For CdSe (wurtzite), the pressure is varied until the minimum direct gap comes to 0.482 eV within 0.007 eV. Runs use CP2K with LDA. Each run must use one of the following settings: 0, 1, 2 and 3 GPa.

The search starts at 0 GPa with a result of 0.425 eV. The value from the first run, made at an end of the range, is too low. The settings left all lie on one side. The next run uses 1 GPa and yields 0.462 eV. The linear estimate from the last two runs is about 1.5 GPa. The next run uses the nearest available setting, 2 GPa, and gives 0.497 eV. The search ends without a match: the results for 1 GPa and 2 GPa, adjacent settings, lie on either side of 0.482 eV, yet both miss the tolerance. 2 GPa comes closest, giving 0.497 eV. Interpolating linearly between them gives about 1.6 GPa.